There are 10 crystals that contain germanium to choose from, and the one wanted has a formation energy of -1.1456 eV/atom, to within 0.1000 eV/atom. Its formation energy is found by calculations with r2SCAN in VASP 6.6.1, done for one candidate after another. The table below lists the known mean atomic mass for each of the candidates.

| candidate | structure | mean atomic mass (u) |
|---|---|---|
| CuGeBiSe | R3m | 106.03 |
| Ti2SiGeO8 | I-4m2 | 27.04 |
| SiGeN2O | P2_1 | 28.95 |
| Si5Ge | P2/m | 35.51 |
| Si3GePb2 | F222 | 95.21 |
| Ge3As4 | I-43d | 73.94 |
| Zr6NiGe2 | P-62m | 83.48 |
| ZrGeO4 | P2_1/c | 37.98 |
| GeO2 | fluorite | 34.88 |
| Ge3N4 | Fd-3m | 39.13 |

For crystals that contain germanium, previous calculations suggest that a higher mean atomic mass usually goes together with a higher formation energy. The search made use of this trend.

The search starts with Si3GePb2, which gives 0.4979 eV/atom. The value is too high. The next choice is therefore Ge3N4, which has a lower mean atomic mass of 39.13 u, and its result is -0.0935 eV/atom. The result lies above the target, so Ti2SiGeO8 is tried next, as its mean atomic mass is lower (27.04 u). It gives -2.7650 eV/atom. The last two results give a straight line. The target lies at a mean atomic mass of about 34.37 u. Of the candidates left, GeO2 is closest (34.88 u). It gives -1.0973 eV/atom. With this value inside the tolerance, this crystal is the one that was looked for.